## Search over share of Br replaced by Cl for a chosen lattice parameter a of GaNiS2Br2 (single layer)

The question here is which share of Br replaced by Cl brings the lattice parameter a of GaNiS2Br2 (single layer) to 3.428 Å, within 0.005 Å. I ran PBEsol in the unnamed code to find it. The available runs cover 0, 25, 50, 75 and 100 % and nothing in between.

The run at 100 % comes out at 3.324 Å. My first run used a setting at one end of the available range, and the value came out too low. That left only the settings on one side. I ran 75 % next, and it gave 3.347 Å.

Right direction, but not far enough. At 25 % the result is 3.401 Å. The last step went the right way but not far enough, so I go further, to 0 %. It gives 3.425 Å. This lies close enough to the target of 3.428 Å, and I stopped after four runs.